# Which biaxial strain in the (001) plane gives MoTeSe (P2_1/m) the wanted in-plane stress

The aim was to find the biaxial strain in the (001) plane at which the in-plane stress of MoTeSe (P2_1/m) reached −2.3 GPa, within 0.2 GPa. Calculations with PBE+D3(BJ) in VASP were used. Runs were possible only at -1.6, -0.8, +0.8 and +1.6 %.

The search started at +0.8 %, which gave 1.2 GPa. It is known that more stretching needs more tensile stress. Because the current value was too high, −1.6 % was chosen next. It gave −2.3 GPa. As this lay within the tolerance, the search stopped here, having used two runs.